Target: a volume per atom of 13.372 Å³ for Zr2AuBiO6 (P4/mmm), within 0.020 Å³, reached by adjusting the pressure. Method: PBEsol, in GPAW. Within this protocol, a run can be made at each of 0, 1.5, 3 and 6 GPa, and at no setting outside this list.

Run 1 is made at 6 GPa. It gives 13.039 Å³. Because pressure lowers the volume per atom, a result that is too low tells us which side to search next. The protocol takes 3 GPa and obtains 13.255 Å³. A linear estimate from the last two points puts the target near 1.4 GPa, so the run is made at 1.5 GPa, the closest setting available, and gives 13.369 Å³. That is within the tolerance, and no further run is needed.

The table below lists all runs described above, in the order in which they were carried out.

| pressure (GPa) | volume per atom (Å³) |
|---|---|
| 6 | 13.039 |
| 3 | 13.255 |
| 1.5 | 13.369 |